The search concerns 11 crystals of four elements. The aim is to find one with a maximum zone-centre phonon frequency without LO shift of 862.0 cm⁻¹ ± 30.0 cm⁻¹, calculating the candidates one at a time with PBE in the unnamed plane-wave code. The table gives the known mean atomic mass for every candidate.

| candidate | mean atomic mass (u) |
|---|---|
| KYZr2O6 (Amm2) | 41 |
| La4InSnPb4 (P4/m) | 162 |
| ZrHfCd2O6 (Fm-3m) | 59 |
| InSbTeS2 (Imm2) | 86 |
| HfTiSi2O8 (Immm) | 34 |
| Cs2RbGe3I9 (P-3m1) | 114 |
| GaIn2As2N (Imm2) | 77 |
| BaSr2Sn3O9 (P-3m1) | 54 |
| Al2In2Sb3As (R3m) | 90 |
| Na3WMo2O6 (C2/m) | 45 |
| AlGaPN (P3m1) | 35 |

For crystals of four elements, earlier results indicate that the maximum zone-centre phonon frequency without LO shift is mostly lower where the mean atomic mass is higher. This serves as a guide. The first candidate is KYZr2O6. Its maximum zone-centre phonon frequency without LO shift comes out as 740.5 cm⁻¹. The result falls short of the target. The next candidate should have a lower mean atomic mass, and HfTiSi2O8, at 34 u, is chosen. It yields 844.7 cm⁻¹. The result matches the target of 862.0 cm⁻¹ within the tolerance. This crystal is the one looked for.